We looked for the thickness of a film with (11-20) faces at which the electron affinity of Al2AsP (R3m) comes to 4.413 eV, give or take 0.030 eV. All runs were done with HSE06 in VASP. All geometries were relaxed with PBE first, and the values here were calculated on those. We only have calculations at 6, 9.9, 13.9 and 17.9 Å, so those are the settings to choose from.

The search begins at 6 Å, with a result of 4.925 eV. An extreme setting was tried first. The value there is too high. Only one direction is left open. Setting 13.9 Å is run next. It yields 4.329 eV.

With the target between the values at 6 Å and 13.9 Å, the next run goes to 9.9 Å and comes out at 4.407 eV. Done: 9.9 Å gives 4.407 eV, which meets the target of 4.413 eV. In all, the search needed three runs.